### Mean nearest-neighbour distance screening of crystals of four elements

The task is to find which of 11 crystals of four elements has a mean nearest-neighbour distance of 2.497 Å, within 0.020 Å. We calculate the mean nearest-neighbour distance one candidate at a time with rev-vdW-DF2 in VASP 6.6.1.

The table below lists the known mean atomic mass of each candidate.

```
candidate    structure  mean atomic mass (u)
Y2GeSb2Te7        P3m1                 115.6
NbPt2Te3Se3       P3m1                 122.5
HgPbSeS           P3m1                 129.7
MnBi2Te2Se2        R3m                 126.6
HfMoPb2S4        P-6m2                 102.1
TaW2SnS8          P3m1                  77.0
WSnSe2S2          P2/m                  87.4
VReTe2Se2        P-6m2                 108.4
InB4As2N3           Cm                  35.0
ZrHf2TiSe8          P2                  94.0
Pt4Te6SeS         P3m1                 138.1
```

For crystals of four elements, earlier results link a higher mean atomic mass to a larger mean nearest-neighbour distance in most cases, and the search follows this trend.

Starting with MnBi2Te2Se2, we obtain 2.887 Å.

Above target. Next comes ZrHf2TiSe8, with a lower mean atomic mass (94.0 u), and the result is 2.619 Å.

A linear estimate places the target at about 79.2 u in mean atomic mass, so we run TaW2SnS8, whose mean atomic mass of 77.0 u is nearest. The result is 2.476 Å.

The linear estimate from the last two results points to a mean atomic mass near 79.5 u. We take WSnSe2S2 (87.4 u), the nearest of those left, and get 2.509 Å.

The result lies within the tolerance, so this is the crystal we look for, found after four runs.